In this example we wanted to know at which pressure the density of SnAs (rock salt) reached 6.720 g/cm³, within 0.020 g/cm³. We answered this with PET-MAD-S 1.6 calculations in UPET 0.3.1. We restricted ourselves to 0, 1.5, 3 and 4.5 GPa, because no calculations could be carried out at any other setting.

We began with a run at 1.5 GPa, which gave 6.869 g/cm³. At this point the value was too high. We knew that pressure raises the density, so we chose 0 GPa as the next setting, on the side that this pointed to. It gave 6.726 g/cm³. That was close enough, and the search ended here.